This workflow looks for the share of Ga replaced by Al that brings the lattice parameter b of Ga3InO6 (Cm) to 3.1116 Å, allowing a deviation of 0.0050 Å, and answers the question with PBE calculations in Quantum ESPRESSO 7.5. Runs are possible only at the following settings: 0, 33.3, 66.7 and 100 %.

A first calculation at 0 % yields 3.1728 Å. With the starting setting at the edge of what is available and its result above the target, the search can only proceed in one direction. It moves to 66.7 %, where the calculation returns 3.1095 Å. This result lies within the tolerance around the target of 3.1116 Å, so the search stops here after two runs. Interpolation between the runs gives about 64.5 % as the setting for exactly 3.1116 Å.